At which strain along [100] under uniaxial stress does the mean nearest-neighbour distance of TiSn3O8 (Immm) reach 2.013 Å, within 0.001 Å? Calculations with PBE in GPAW answer this. Calculations are available only at the following settings: -4.5, -3, -1.5 and 0 %.

The search begins at 0 %, where the result is 2.022 Å.

The value so far is too high. Since stretching a crystal usually moves its atoms apart, the next setting should lie on the side this indicates, so we try -3 %. It gives 2.013 Å.

The search therefore ends after two runs, since the result is within the tolerance.